Our goal was a mean nearest-neighbour distance of 1.9697 Å, within 0.0009 Å, for TiTaGaO6 (P4_2nm). The question was which pressure gave this, and we found out by calculation with MACE-MPA-0 in MACE. We could only run calculations at 0, 2.5, 5 and 7.5 GPa, so we limited the search to these settings.

The first run, at 2.5 GPa, gave 1.9754 Å. At this point the value was too high. We knew that pressure usually brings the atoms closer together, so we chose 5 GPa as the next setting, on the side that this pointed to. It gave 1.9692 Å. Since this was close enough to the target of 1.9697 Å, no further runs were needed. By interpolating between the runs, we found that the value would be exactly 1.9697 Å at about 4.80 GPa.